We look for a maximum atomic spin moment of 3.577 μB, within 0.100 μB, among 11 crystals of two elements. Each candidate is calculated separately. The method is LAK, the program VASP. Before these calculations, all structures had been relaxed with r2SCAN. The density of states near the Fermi level of every candidate is known from earlier calculations. Here they are.

| candidate | structure | DOS within 0.2 eV of the Fermi level (states/eV per atom) |
|---|---|---|
| Co7Ni | Pmm2 | 0.7 |
| Ag4Mo | I4/m | 0.4 |
| NiCu9 | P-6m2 | 0.4 |
| Co5Pd | P-3m1 | 0.7 |
| CuF | I4/mmm | 0.4 |
| Mn3Ge | Cu3Au type | 0.8 |
| InCo2 | P6_3/mmc | 0.7 |
| V3Zn | Cu3Au type | 0.7 |
| Fe3Pt | Cu3Au type | 0.9 |
| ThMn2 | I4/mmm | 1.0 |
| CoSi | CsCl type | 0.1 |

Among crystals of two elements, a higher density of states near the Fermi level mostly goes with a larger maximum atomic spin moment. Earlier results show this. It guides our choice.

Our first choice is Ag4Mo. The calculated maximum atomic spin moment is 3.010 μB.

This is too low. So we pick a crystal with a higher density of states near the Fermi level: Co7Ni, with 0.7 states/eV per atom. It gives 1.901 μB.

This goes against our guide. The result for Co7Ni is further from the target. Clearly the density of states near the Fermi level does not decide everything. The search goes on. A higher density of states near the Fermi level should raise the result, so ThMn2 (1.0 states/eV per atom) follows and gives 3.630 μB.

This crystal meets the target of 3.577 μB. The search ends after three runs.